# Finding the pressure that gives AlP (wurtzite) a chosen volume per atom

The question is which pressure brings the volume per atom of AlP (wurtzite) to 20.561 Å³, within 0.020 Å³. Runs with MACE-MPA-0 in MACE 0.3.16 are used to find it. The search is restricted to 0, 0.5, 1 and 1.5 GPa, since runs are possible at these settings alone.

At 0 GPa, the result is 20.796 Å³. The value obtained so far was too high. It is known that pressure lowers the volume per atom. The next run therefore used 1 GPa, on the side this points to. It gave 20.575 Å³. The target was 20.561 Å³, and this result lies within the tolerance. The search therefore ends.